Among 11 films with (11-20) faces that contain nitrogen, we looked for one with an ionisation energy of 5.770 eV, within 0.070 eV. The ionisation energy was calculated with HSE06 in VASP, candidate by candidate. The crystal structures had been relaxed with PBEsol before these calculations. The table shows the band gap of the candidates, as found in earlier calculations.

```
candidate        crystal structure                   film  band gap (eV)
Al2PN(11-20)                  P3m1                  3.5 Å           3.55
Ga4AsPN2(11-20)                  –  7 Å, P at the surface           1.35
InN(11-20)                wurtzite                  5.3 Å           1.30
B2PN(11-20)                    R3m                  7.2 Å           1.05
GaAlN2(11-20)                 P3m1                  9.4 Å           3.61
YAl2InN4(11-20)                R3m                  7.8 Å           1.75
GaIn2N3(11-20)                P3m1                  6.8 Å           1.65
Li2SnN2(11-20)               P-3m1                  4.9 Å           1.49
AlGaPN(11-20)                 P3m1                  5.2 Å           2.16
YAlN2(11-20)                  R-3m                  4.8 Å           1.22
MgGeN2(11-20)                 P3m1                  9.6 Å           1.97
```

For films with (11-20) faces that contain nitrogen, earlier data linked band gap and ionisation energy. A larger band gap mostly came with a higher ionisation energy. That guided which candidate we tried.

A first calculation on Al2PN(11-20) gave an ionisation energy of 6.365 eV. The result was above the target. We chose AlGaPN(11-20), whose band gap was smaller at 2.16 eV. It gave 5.846 eV. From the last two results, a straight line pointed to a band gap near 1.96 eV. We took MgGeN2(11-20), whose band gap was 1.97 eV. It gave 5.621 eV. The search ended without a match. The results so far and the search rule put the wanted band gap between 1.97 eV and 2.16 eV. No untried candidate lay in that range. The closest result was that of AlGaPN(11-20), at 5.846 eV.